Setting the band gap of AlP (zinc blende) by varying the strain along [110] under uniaxial stress

For AlP (zinc blende), the strain along [110] under uniaxial stress giving a band gap of 1.38 eV (within 0.01 eV) is determined by a series of PBE runs in SIESTA. No settings other than 0, +1.2, +2.4 and +3.6 % were considered in the runs.

At +1.2 %, the first run yields 1.56 eV. Too high a value is obtained, so a second run is made at +2.4 % to establish the direction. The result is 1.47 eV.

The target is estimated at about +3.6 % by a straight line through the last two points. A run at +3.6 %, the nearest available setting, gives 1.38 eV. This meets the target: at +3.6 %, 1.38 eV is obtained, after three runs in all.